For AgBr (rock salt), the share of Ag replaced by Li is varied until the lattice parameter a comes within 0.020 Å of 5.414 Å, with each setting calculated in VASP at the r2SCAN+D3(BJ) level. Only the settings 0, 25, 75 and 100 % are available for runs.

Starting at 25 %, the first result is 5.699 Å. Because a single run gives no indication of how the setting should be changed to lower the value, a second run is performed at 0 %. The result is 5.736 Å.

Moving in the opposite direction, a run at 75 % is made, giving 5.559 Å. The direction of the last step was correct, but its size was too small. A further step to 100 % gives 5.400 Å. The target is thereby met within the tolerance, so no further runs are made.

The table below lists each run described above, in the order of execution.

| share replaced (%) | a (Å) |
|---|---|
| 25 | 5.699 |
| 0 | 5.736 |
| 75 | 5.559 |
| 100 | 5.400 |